**Finding a crystal with a target change in volume per atom among hafnium-doped crystals**

The task is to find which of 17 hafnium-doped crystals reaches a change in volume per atom of 4.57 % ±0.30 %. Candidates are run one by one with PBEsol in GPAW 26.7.0. Here are the candidates with their distance to the site's neighbours, taken from earlier calculations:

```
candidate,crystal structure,defect,mean distance to neighbours (Å)
ZrTiC2,R-3m,"Hf-doped, cell of 28 atoms",2.2584
SrAg2,Imma,"Hf-doped, cell of 24 atoms",3.4011
Au,bcc,"Hf-doped, cell of 32 atoms",2.8347
TiSi3C4,P-4m2,"Hf-doped, cell of 32 atoms",2.1154
Ti3VSi8,C222,"Hf-doped, cell of 24 atoms",2.7215
CrCuSnS4,Imma,"Hf-doped, cell of 28 atoms",2.5166
KCu4Se3,P4/mmm,"Hf-doped, cell of 32 atoms",2.9895
ZnCu,R-3m,"Hf-doped, +1.5% biaxial strain in the (111) plane, cell of 32 atoms",2.6483
Al2InP3,Cm,"Hf-doped, cell of 36 atoms",2.5026
GeO2,P4_2/mnm,"Hf-doped, cell of 24 atoms",2.0381
ZrV2,cubic Laves,"Hf-doped, cell of 24 atoms",3.0301
ZrTaC2,R-3m,"Hf-doped, cell of 28 atoms",2.2774
ZrCo2Si2,I4/mmm,"Hf-doped, cell of 25 atoms",2.9481
MnB2,P6/mmm,"Hf-doped, cell of 24 atoms",2.3543
GeSnO4,Cmmm,"Hf-doped, cell of 24 atoms",2.0679
Al5CuWMo,P4/mmm,"Hf-doped, cell of 32 atoms",2.7538
TaNbCo4,F-43m,"Hf-doped, cell of 24 atoms",2.8225
```

For hafnium-doped crystals, previous calculations show distance to the site's neighbours and change in volume per atom mostly moving in opposite directions: a larger distance to the site's neighbours, a smaller change in volume per atom. The choice follows from that.

I started with Hf-doped Ti3VSi8. Its change in volume per atom comes out as 1.94 %. As the value fell short of the target, Hf-doped MnB2, whose distance to the site's neighbours is smaller at 2.3543 Å, was calculated next and gave 4.71 %. So this one matches 4.57 %, and the search ends here.